Finding the biaxial strain in the (100) plane at which Mn3Ga2Co3N2 (Pmmm) reaches a chosen density

We wish to determine the biaxial strain in the (100) plane that brings the density of Mn3Ga2Co3N2 (Pmmm) to 8.671 g/cm³, to within 0.020 g/cm³. The calculations are made in VASP with PBEsol. Only the settings -3, -2, -1 and 0 % are available for the calculations.

To begin with, we try 0 %, and the result is 8.310 g/cm³. The value so far is too low. We know that stretching a crystal usually lowers its density, so the next setting to try is -1 %. It gives 8.431 g/cm³. A linear estimate from the last two runs places the target near -3.0 %. The closest setting we can use is -3 %, and there the result is 8.672 g/cm³. The value agrees with the target of 8.671 g/cm³ within the tolerance, which concludes the search after three runs.